The target is a minimum direct gap of 3.8 eV, within 0.1 eV. The candidates are 11 crystals of three elements. One candidate at a time is calculated with revPBE in GPAW 26.7.0. These calculations start from structures relaxed with PBEsol. The following table lists each candidate with its mean atomic mass.

| candidate | structure | mean atomic mass (u) |
|---|---|---|
| ZrSO | P2_13 | 46.4 |
| Al5GaN6 | P31m | 24.1 |
| ZrHfO4 | P2_1/c | 55.6 |
| Mg2HgTe3 | I-4m2 | 105.3 |
| CsRb3Se6 | Cm | 86.3 |
| ZnIn2S4 | spinel | 60.5 |
| BaTiO3 | Amm2 | 46.6 |
| Ga7As3P4 | Cm | 59.8 |
| Bi2SeO2 | I4/mmm | 105.8 |
| MgZnO2 | P3m1 | 30.4 |
| AlSbO4 | P-42_1m | 35.5 |

This search draws on earlier results for crystals of three elements. In those, the minimum direct gap was mostly smaller when the mean atomic mass was higher. The next candidate is chosen accordingly.

1. For Bi2SeO2, the first candidate, the minimum direct gap is 1.6 eV.
2. The target is higher. Hence ZrSO is tried, whose mean atomic mass is lower at 46.4 u. Its value is 3.1 eV.
3. A result that is too low calls for a lower mean atomic mass. The candidate Al5GaN6 has 24.1 u. It yields 3.8 eV.

This crystal is the one that was looked for.